**On the biaxial strain in the (100) plane required for a chosen mean nearest-neighbour distance in InAlSb2 (Cm)**

Using Quantum ESPRESSO 7.5 at the PBE level, we search for the biaxial strain in the (100) plane at which InAlSb2 (Cm) attains a mean nearest-neighbour distance of 2.851 Å, to within 0.001 Å. Runs are available exclusively at -1, -0.5, 0, +0.5 and +1 %, and no intermediate settings were examined.

At 0 %, the first run returns 2.855 Å. The result to date is too high. It is established that stretching a crystal usually moves its atoms apart, so the search continues with −1 %, for which a value of 2.851 Å is obtained. The target of 2.851 Å is reached at −1 %, where the value is 2.851 Å. In total, two runs were needed.